## Tuning Ru (hcp) to a chosen shear modulus by varying the pressure

This search asks which pressure gives Ru (hcp) a shear modulus of 197.76 GPa, within 0.50 GPa. The calculations are done with PET-OMAD-S in UPET 0.3.1. Runs can be done at 0, 1.5, 3 and 4.5 GPa, but not at any setting in between or beyond.

We start at 0 GPa and get 191.74 GPa.

The first run used the setting at one end of the range, and its value came out too low. That leaves only settings on one side, so the next run uses 1.5 GPa. It gives 194.75 GPa.

From a straight line through the two latest results, the target should be reached at about 3.0 GPa. Running at 3 GPa, the nearest option, gives 197.80 GPa.

This lies within the tolerance, and we stop here after three runs.